The transverse speed of sound of crystals that contain tellurium and the search for a target value

The question is which of 8 crystals that contain tellurium reaches a transverse speed of sound of 2.464 km/s, with a tolerance of 0.030 km/s. PBEsol calculations in VASP test one candidate at a time. Earlier calculations supply the volume per atom for all candidates, which are listed here.

| candidate | structure | volume per atom (Å³) |
|---|---|---|
| Li2Ga2TeSe3 | C2 | 24.487 |
| Zn2TeS | P3m1 | 23.465 |
| CoTe2 | Pnnm | 20.949 |
| Mg6TeSeO12 | R-3 | 10.718 |
| Ba2TeS | P4/mmm | 37.158 |
| Tl2CuAgTe4 | I-4 | 32.330 |
| NbAg3TeS3 | R3m | 26.921 |
| Na4Ag4Te2SeS | I4mm | 22.515 |

Earlier results for crystals that contain tellurium show that those with a larger volume per atom mostly have a lower transverse speed of sound, and this guides the choice. The search starts with Mg6TeSeO12, which gives 4.213 km/s. Since the value is too high, Li2Ga2TeSe3 follows, with its larger volume per atom of 24.487 Å³. The result is 1.902 km/s. The last two results, joined by a straight line, suggest a volume per atom of about 21.139 Å³. Among the remaining crystals, CoTe2 at 20.949 Å³ is closest. It gives 2.453 km/s. It is therefore the crystal that was sought, and no further candidates need checking.